We calculate the band gap of 12 crystals that contain magnesium one by one with WC in FLEUR MaX-R8.1 until one reaches 0.6 eV within 0.1 eV. Before these calculations, the crystal structures are relaxed with PBEsol. For all candidates, the mean atomic mass is known in advance, as the following table shows.

\begin{tabular}{lr}
\hline
candidate & mean atomic mass (u) \\
\hline
Y2MgAlIr2 (Pmma) & 102.26 \\
CaMgSO (R3m) & 28.11 \\
K2MgZnF6 (Fm-3m) & 28.19 \\
Mg4GeSn (P4/mmm) & 48.09 \\
Mg3TeSe2 (Cmc2\_1) & 59.74 \\
LaMg (CsCl type) & 81.61 \\
Mg5Au (R32) & 53.08 \\
MgBeCd2Te4 (P3m1) & 96.07 \\
CaMgGe (half-Heusler) & 45.67 \\
MgPbSe2 (R-3m) & 97.36 \\
MgPdSb (half-Heusler) & 84.16 \\
MgZnO2 (Pmc2\_1) & 30.42 \\
\hline
\end{tabular}

The choice follows a trend from earlier results for crystals that contain magnesium: where the mean atomic mass is higher, the band gap is mostly smaller.

We begin with Mg5Au, which gives 0.0 eV. We continue with CaMgGe, whose mean atomic mass is lower at 45.67 u, because the last result is too low. This yields 0.7 eV. The value lies within the tolerance, so this is the crystal in question and no further candidates need checking.